Among 13 crystals of space group I-4, a crystal with an effective hole mass of 0.74 mₑ within 0.02 mₑ is sought. The effective hole mass is calculated for one candidate at a time, with PBEsol in VASP 6.6.1.

For each candidate, the minimum direct gap has been obtained in earlier calculations. The values are as follows.

```
candidate   minimum direct gap (eV)
MgAg2SiTe4                     0.82
Si9Sn                          1.09
In2CdS4                        1.46
SnC5N8                         1.24
LiAgB2Te4                      1.34
Li2AlInSe4                     2.16
GaCuI4                         1.71
LiGeBS4                        2.88
SiPbS4                         0.99
MgZn4S5                        2.32
Ga4InN5                        1.15
Al5BiP4                        1.36
CdCu2SiSe4                     0.43
```

Earlier results for crystals of space group I-4 show that those with a larger minimum direct gap mostly have a larger effective hole mass. For crystals of space group I-4, this is used to guide the choice.

The search starts with SiPbS4, which gives 0.61 mₑ. As the last value lies below the target, Ga4InN5, with a larger minimum direct gap of 1.15 eV, follows. It yields 0.29 mₑ. For Ga4InN5, the result departs from the target, against the expected tendency. This shows that more than the minimum direct gap is involved. The search proceeds. With the result too low, GaCuI4 is calculated next, as its minimum direct gap of 1.71 eV is larger. The value obtained is 0.73 mₑ. The target of 0.74 mₑ is met, so this is the crystal that was looked for.